This section follows a search for the pressure that brings the density of Sc2AlInO6 (R3) to 4.83 g/cm³, with a tolerance of 0.01 g/cm³, based on MACE-MPA-0 runs in MACE. Runs are available at 0, 2, 4 and 6 GPa and at no other settings, which means the setting in question can only be one of these.

Starting at 4 GPa, the calculation gives 4.88 g/cm³. It is known that pressure raises the density. With the current value too high, this pointed the search toward 2 GPa, and the run there gave 4.83 g/cm³. This satisfies the tolerance, and the search is complete.